Search among crystals of two elements for a given density

Using LDA in GPAW 26.7.0, candidates from 9 crystals of two elements are calculated one after another to find a density of 15.5 g/cm³, within 0.4 g/cm³. Each candidate's mean atomic mass, known beforehand, appears in the table below.

| candidate | mean atomic mass (u) |
|---|---|
| NiAu (P6/mmm) | 127.83 |
| CaCd (CsCl type) | 76.24 |
| TiMo (Cmmm) | 71.91 |
| ZrIr3 (Cu3Au type) | 166.97 |
| ZrAs (NiAs type) | 83.07 |
| VPt2 (Immm) | 147.03 |
| WMo (Cmm2) | 139.90 |
| CrW (Cmmm) | 117.92 |
| HgS (P6_3mc) | 116.33 |

In earlier results for crystals of two elements, the density is mostly higher where the mean atomic mass is higher. This is used to choose the next candidate.

1. Starting with NiAu, the calculation gives 14.0 g/cm³.
2. With the result too low, WMo is chosen for its higher mean atomic mass of 139.90 u. It yields 15.3 g/cm³.

This crystal is the one the search was looking for, found after two runs.